### Finding the biaxial strain in the (0001) plane that gives Mg3Te2Se (P3m1) the wanted strain normal to the plane

Here's a search for the biaxial strain in the (0001) plane at which Mg3Te2Se (P3m1) has a strain normal to the plane of 0.49 % (tolerance 0.08 %). All runs are LDA, done in CP2K 2026.2. Keep in mind that runs are only possible at -1, -0.5, +0.5 and +1 %, so the answer has to be one of those settings.

I started at +0.5 % and got -0.32 %.

The current value is too low, and a crystal that is stretched in a plane usually gets thinner across it. That makes -1 % the sensible next step. It gave 0.86 %.

A straight line through the last two runs hits the target at about -0.53 %. The nearest setting available is -0.5 %, which gives 0.48 %.

This one is inside the tolerance, which ends the search.